# Strain along [001] under uniaxial stress and the minimum direct gap of GeO2 (P4_2/mnm)

At which strain along [001] under uniaxial stress does the minimum direct gap of GeO2 (P4_2/mnm) reach 0.81 eV, within 0.02 eV? Calculations with PBE in CP2K answer this. Only the settings -1, 0, +1 and +2 % are available for runs.

The first run, at 0 %, gives 0.92 eV.

This value is too high. With only one run, the direction is open. A second run at +2 % gives 0.70 eV.

Drawing a straight line through the last two results gives about +1.0 %. The run at +1 %, the nearest setting, yields 0.81 eV.

This is close enough to the target of 0.81 eV. The search stops here.